Using PBEsol in SIESTA 5.4.2, we calculate the Young's modulus of 14 crystals of space group Fm-3m one at a time until one comes to 93.5 GPa, within 9.0 GPa. Earlier calculations provide the formation energy of every candidate. We collect them in the following table.

```
candidate  formation energy (eV/atom)
TiSnPb2O6                       −1.96
CsRbSb2O6                       −1.43
Cs2SnF6                         −2.87
Li3Ag                           −0.12
Cs2TaNbO6                       −2.59
BaSrTa2O6                       −3.14
Rb2NaYCl6                       −2.32
Ba2ZrPbO6                       −2.68
Li3Pb                           −0.35
BaSrZr2O6                       −3.51
K2MgZnF6                        −3.08
Rb2PtCl6                        −1.42
Ba2YNbO6                        −3.34
LaMg3                           −0.13
```

Previous results for crystals of space group Fm-3m point to a simple trend, in which those with a higher formation energy mostly have a lower Young's modulus. The choice of candidates follows this trend. For the first candidate, Cs2SnF6, the calculation gives 21.2 GPa. To bring the result up, we choose BaSrZr2O6, whose formation energy is lower at −3.51 eV/atom. The calculation gives 247.0 GPa. A linear estimate from the last two results places the target near a formation energy of −3.07 eV/atom. The closest remaining candidate is K2MgZnF6, at −3.08 eV/atom, which gives 111.1 GPa. After three runs, the search stops without finding the crystal. The rule behind the search places its formation energy between −3.08 eV/atom and −2.87 eV/atom, and no candidate left untried has a value there. The nearest we came was K2MgZnF6, with 111.1 GPa.